Calculations with PBEsol in Quantum ESPRESSO, carried out for one candidate at a time, are used to find which of 11 crystals that contain lithium has an effective electron mass of 0.89 mₑ within 0.02 mₑ. Values of minimum direct gap for the candidates, obtained in earlier calculations, are collected in the table below.

| candidate | structure | minimum direct gap (eV) |
|---|---|---|
| NaLiS2 | P6_3/mmc | 0.8 |
| Li6MgF8 | Fm-3m | 8.4 |
| NaLiH4N2 | Fdd2 | 2.2 |
| Li2HgGeO4 | C222_1 | 1.5 |
| LiF | rock salt | 9.1 |
| Li2SiN2 | I4/mmm | 1.6 |
| LiNbS3 | C2/m | 0.5 |
| Li5SbO | F-43m | 0.8 |
| Na3LiCl4 | P-43m | 4.9 |
| LiTaO3 | Pnma | 2.6 |
| LiInO2 | P6_3/mmc | 1.9 |

Among crystals that contain lithium, a larger minimum direct gap has in earlier results mostly gone together with a larger effective electron mass, and the selection follows this relation.

The search begins with LiInO2, whose effective electron mass comes out as 0.32 mₑ. A result below the target calls for a crystal with a larger minimum direct gap. The next candidate, Li6MgF8 (8.4 eV), gives 0.74 mₑ. Since the result is too low, LiF is chosen next for its larger minimum direct gap (9.1 eV). Its calculation yields 0.88 mₑ. The result matches the target of 0.89 mₑ within the tolerance, so this is the crystal that was looked for.